Which of 10 crystals that contain calcium reaches a band gap of 3.960 eV, within 0.200 eV? To answer this, I computed the band gap of one candidate at a time with rSCAN in VASP. The structures used here had been relaxed with PBEsol in advance.

The table below gives the known mean atomic mass of every candidate.

| candidate | mean atomic mass (u) |
|---|---|
| SrCa3O4 (Pm-3m) | 33.98 |
| CaTiCd4Sb4 (P2/m) | 102.46 |
| CaTaVO6 (F-43m) | 40.88 |
| CaMgZn2Sn2Se8 (C2) | 76.02 |
| CaTaSbO6 (F-43m) | 48.75 |
| Ca2Cd6SiGe (P4mm) | 85.53 |
| Ca3TaAs2C (P-6m2) | 66.15 |
| CaZnCdSb2 (P3m1) | 92.28 |
| CaTaNbO6 (F-43m) | 45.55 |
| Sr3CaO4 (Pm-3m) | 45.87 |

I chose candidates using a trend seen in earlier results for crystals that contain calcium: those with a higher mean atomic mass mostly have a smaller band gap. I began with CaTaVO6 and found a band gap of 0.939 eV. The value falls short of the target. I therefore chose a candidate with a lower mean atomic mass, namely SrCa3O4 (33.98 u), and obtained 3.861 eV. I find that SrCa3O4 satisfies the target with 3.861 eV, reached after two runs in total.